Out of 13 crystals that contain aluminium, we want the one with a Young's modulus of 53.50 GPa within 10.00 GPa. The Young's modulus comes from PET-OMat-S+D3(BJ) calculations in UPET 0.3.1, done candidate by candidate.

Before starting, it helps to have the mean nearest-neighbour distance of each candidate at hand. These values come from earlier calculations:

```
candidate	mean nearest-neighbour distance (Å)
Al3AsP2 (Imm2)	2.3734
Al5GaIn6Se6S6 (P31m)	2.4914
AlGa4N5 (Cm)	1.9273
Sc2AlInN4 (R-3m)	2.1905
Al2GaInN4 (P4/mmm)	2.0417
AlGaSbP (Pmm2)	2.4603
Al3GaIn2P6 (Cm)	2.3819
Al3In3As5P (P3m1)	2.4888
ScAlN2 (C2)	2.0655
AlF3 (R-3c)	1.8181
Al3Ga3Sb3As2P (P31c)	2.4716
AlIn3Sb3P (R3m)	2.5889
Al4GaInSb2As4 (Cm)	2.5031
```

Among crystals that contain aluminium, a larger mean nearest-neighbour distance mostly goes with a lower Young's modulus, according to earlier results. This tells us where to look first. Our first calculation is for ScAlN2: 392.98 GPa. Above target, so we go to AlIn3Sb3P, whose mean nearest-neighbour distance is larger at 2.5889 Å. Result: 60.27 GPa. The result lies within the tolerance, so this crystal is the one we wanted.